# Adjusting shear strain ε_xy to reach a target shortest interatomic distance in Ag (fcc)

To find the shear strain ε_xy that gives Ag (fcc) a shortest interatomic distance of 2.859 Å (within 0.003 Å), we ran a series of r2SCAN calculations in the unnamed plane-wave code. For this question, the choice is limited to 0, +0.29, +0.57, +0.86, +1.14, +1.43, +1.71 and +2 %, since those are the only settings at which runs are possible.

A first calculation at 0 % returns 2.902 Å.

Starting from an extreme setting, the first result was too high. Settings on that side are exhausted by definition, so we move inward to +0.29 %. The result there is 2.894 Å.

From a linear estimate through the last two points, the target should be reached at roughly +1.56 %. Running at the nearest setting, +1.43 %, gives 2.861 Å.

This is acceptably close to the target of 2.859 Å, so the search is complete.